# Searching crystals of space group P-3m1 for a wanted minimum direct gap

I want to find which of 10 crystals of space group P-3m1 has a minimum direct gap of 2.223 eV, within 0.070 eV. I calculate the minimum direct gap one candidate at a time with rSCAN in VASP 6.6.1. The crystal structures were relaxed beforehand with PBE, not with the method used here. The mean atomic mass is already known for every candidate and is listed below.

| candidate | mean atomic mass (u) |
|---|---|
| BaAg2O2 | 77.01 |
| GaInCu2O4 | 46.95 |
| RbAgBr2 | 88.29 |
| LaScAl2O6 | 33.38 |
| BaAg2Se2 | 102.20 |
| SrMg2N2 | 32.85 |
| ScInN2 | 46.95 |
| ScGaCu2O4 | 38.22 |
| CaMn2As2 | 59.96 |
| BaAg2S2 | 83.44 |

I rely on a trend seen in earlier results for crystals of space group P-3m1: those with a higher mean atomic mass mostly have a smaller minimum direct gap. For BaAg2Se2, the first candidate, I get 0.961 eV. The value falls short, so the next candidate is BaAg2O2, with the lower mean atomic mass of 77.01 u. I get 0.367 eV. The rule of thumb fails for BaAg2O2: the result moved away from the target. Clearly the mean atomic mass is not all that matters. I keep searching. To bring the value up I go to a lower mean atomic mass: ScGaCu2O4 at 38.22 u gives 1.827 eV. To bring the value up I go to a lower mean atomic mass: SrMg2N2 at 32.85 u gives 2.247 eV. I stop at SrMg2N2, which gives 2.247 eV, close enough to 2.223 eV. I needed four runs.